**Which pressure brings RbScHf2O6 (Amm2) to the wanted mean nearest-neighbour distance?**

Our target is a mean nearest-neighbour distance of 2.088 Å for RbScHf2O6 (Amm2), within 0.001 Å. We vary the pressure and calculate each setting with PET-OMat-S in UPET. At present the workflow accepts just the settings 0, 2.5, 5 and 7.5 GPa.

We start at 0 GPa and get 2.102 Å. The current value is too high, and pressure usually brings the atoms closer together. The next run therefore uses 2.5 GPa and returns 2.096 Å. Drawing a straight line through the last two results, we expect the target at about 5.8 GPa. The closest setting we can use is 5 GPa, which gives 2.090 Å. The last step goes the right way but not far enough, so we continue to 7.5 GPa. It gives 2.084 Å. The results for the neighbouring settings 5 GPa and 7.5 GPa straddle 2.088 Å, and neither is close enough. The search settles on 5 GPa, the closer of the two, with 2.090 Å. A linear fit between them reaches the target at about 5.8 GPa.